To identify a crystal with a defect formation energy of 3.612 eV (tolerance 0.080 eV) among 14 sulfur vacancies in crystals that contain sulfur, PBE+D3(BJ) calculations were run in VASP for one candidate at a time. For each candidate, the maximum shift of a host atom was already available from earlier calculations and is listed here.

```
candidate,crystal structure,defect,max. shift of a host atom (Å)
TaMoSe2S2,P3m1,"S vacancy (next to 3 Mo), cell of 23 atoms",0.07
GaIn3Se3S,P3m1,"S vacancy, cell of 31 atoms",0.23
Hf2TiS6,C2/m,"S vacancy (next to 2 Hf and 1 Ti), cell of 26 atoms",0.30
NbS2,CdI2 type,"S vacancy, +1% biaxial strain in the (0001) plane, cell of 26 atoms",0.39
ZrSnSe2S2,P3m1,"S vacancy (next to 3 Sn), cell of 23 atoms",0.68
Sn4Se3S5,Pm,"S vacancy (site 5 of 5), cell of 23 atoms",0.68
Mo2Se3S,P3m1,"S vacancy, cell of 23 atoms",0.04
CuC2S2N2,P-1,"S vacancy, cell of 27 atoms",0.59
Zr2SeS3,P3m1,"S vacancy (site 1 of 3), cell of 23 atoms",0.92
TiMoTeS3,P3m1,"S vacancy (site 1 of 3), cell of 23 atoms",0.76
MoS2,P6_3/mmc,"S vacancy, +0.75% biaxial strain in the (0001) plane, cell of 23 atoms",0.04
In2SeS,P-3m1,"S vacancy, −1.5% biaxial strain in the (0001) plane, cell of 31 atoms",0.25
WMo3Se5S3,P3m1,"S vacancy (site 3 of 3), cell of 35 atoms",0.09
Hf2SeS3,P3m1,"S vacancy (site 2 of 3), cell of 23 atoms",0.06
```

The choice was guided by earlier results for sulfur vacancies in crystals that contain sulfur, in which a larger maximum shift of a host atom mostly went with a lower defect formation energy.

For the S vacancy in WMo3Se5S3, the first crystal calculated, the result was 3.454 eV. Since the value fell short of the target, the next candidate had a smaller maximum shift of a host atom. This was the S vacancy in Mo2Se3S (0.04 Å), which gave 3.595 eV. This value agreed with the target of 3.612 eV within the tolerance, and the crystal was taken as the one sought.